The question is which of 13 crystals of space group C2/m has a minimum direct gap of 0.92 eV, within 0.10 eV. The minimum direct gap is calculated with PBEsol in SIESTA 5.4.2, one candidate after the other. Before these calculations, all structures had been relaxed with PBE. Candidates and their known mean atomic mass:

| candidate | mean atomic mass (u) |
|---|---|
| Ba2YCu5S6 | 62.40 |
| TaAlO4 | 45.32 |
| Sc2Si2O7 | 23.46 |
| Ca4TeCI2 | 69.22 |
| Rb2GeS3 | 56.62 |
| Ga2O3 | 37.49 |
| Mg5Zn2O7 | 26.02 |
| HfPt2SnS8 | 78.65 |
| Ba2LaTaO6 | 69.05 |
| Zr3Hf2O10 | 52.71 |
| MgBe2Pb2S5 | 61.70 |
| YAl3O6 | 26.58 |
| Al4GeO8 | 23.73 |

In earlier results for crystals of space group C2/m, the mean atomic mass and the minimum direct gap mostly move in opposite directions. A higher mean atomic mass points to a smaller minimum direct gap. This guides the search.

1. The first candidate is Al4GeO8. Its minimum direct gap comes out as 3.57 eV.
2. The result is above the target. Next is MgBe2Pb2S5, whose mean atomic mass is higher, at 61.70 u. It gives 0.92 eV.

This crystal meets the target of 0.92 eV. The search ends here.